The question here is what pressure brings the lattice parameter a of AlGa2InO6 (R3) to 5.0144 Å, to within 0.0020 Å. Calculations with PET-MAD-S 1.6 in UPET answer it. The runs are limited to the following settings: 0, 2, 4 and 6 GPa.

At 4 GPa the result is 5.0271 Å.

Pressure usually shortens the lattice parameters. Given that the value is too high, 6 GPa is the sensible next setting, and it gives 5.0146 Å.

That is within the tolerance, so the search stops here.